The search covers 16 crystals that contain indium for a band gap of 1.08 eV, within 0.09 eV. Each candidate is run separately with optB86b-vdW in VASP. All crystal structures had been relaxed with another method, PBEsol, before these runs.

Each candidate's mean atomic mass is known beforehand and listed below.

```json
[
  {"candidate": "InPd", "structure": "CsCl type", "mean atomic mass (u)": 110.6},
  {"candidate": "GaInSb2", "structure": "R3m", "mean atomic mass (u)": 107.0},
  {"candidate": "In6SbAs2P3", "structure": "P31m", "mean atomic mass (u)": 87.8},
  {"candidate": "GaInO3", "structure": "C2/m", "mean atomic mass (u)": 46.5},
  {"candidate": "Ba3In2O6", "structure": "I4/mmm", "mean atomic mass (u)": 67.1},
  {"candidate": "AlInSe3", "structure": "R-3c", "mean atomic mass (u)": 75.7},
  {"candidate": "AlInS3", "structure": "R-3c", "mean atomic mass (u)": 47.6},
  {"candidate": "LaScInBiO6", "structure": "Pm", "mean atomic mass (u)": 60.4},
  {"candidate": "In2CdO4", "structure": "spinel", "mean atomic mass (u)": 58.0},
  {"candidate": "Al2GaInN4", "structure": "R3m", "mean atomic mass (u)": 36.8},
  {"candidate": "LuIn3C3", "structure": "P6_3/mmc", "mean atomic mass (u)": 79.4},
  {"candidate": "ScAlIn2O6", "structure": "R3", "mean atomic mass (u)": 39.8},
  {"candidate": "In2WMoAs2", "structure": "C2/m", "mean atomic mass (u)": 109.9},
  {"candidate": "In2SbP", "structure": "R3m", "mean atomic mass (u)": 95.6},
  {"candidate": "In2S3", "structure": "Imm2", "mean atomic mass (u)": 65.2},
  {"candidate": "Al3Ga2InN6", "structure": "Cm", "mean atomic mass (u)": 34.9}
]
```

Earlier results for crystals that contain indium show that a higher mean atomic mass mostly goes with a smaller band gap, which guides the choice.

1. First candidate: GaInO3, with a band gap of 1.49 eV.
2. The result is too high. Next comes In2CdO4, whose mean atomic mass is higher (58.0 u). It gives 1.05 eV.

That matches the target of 1.08 eV, so this is the crystal sought, found after two runs.